Target volume per atom in crystals of space group Cmmm

This search looks for a volume per atom of 14.2 Å³, within 0.3 Å³, among 13 crystals of space group Cmmm. Each candidate is calculated in turn, using r2SCAN+rVV10 in the unnamed code. Candidates and their known mean atomic mass:

```
candidate     mean atomic mass (u)
ZrTi2Pb3O9                    63.5
TaNbO5                        50.6
BaNi3O4                       47.2
Nb2O5                         38.0
Mn3Cd2Re3Ge4                 103.2
Mg3ZnO4                       25.3
SiSn2PbO8                     50.1
GeSnO4                        42.6
Ba4Zr5SnO15                   54.6
RbKAl2H8                      15.5
TiSi                          38.0
TaMo                         138.4
TaRe                         183.6
```

Among crystals of space group Cmmm, a higher mean atomic mass mostly goes with a larger volume per atom. Earlier results show this, and the search uses it.

Candidate 1 is Nb2O5, with a result of 13.7 Å³. This falls short. The next candidate, BaNi3O4, has a higher mean atomic mass of 47.2 u. Its result is 14.3 Å³. The search is complete. This is the crystal it was looking for.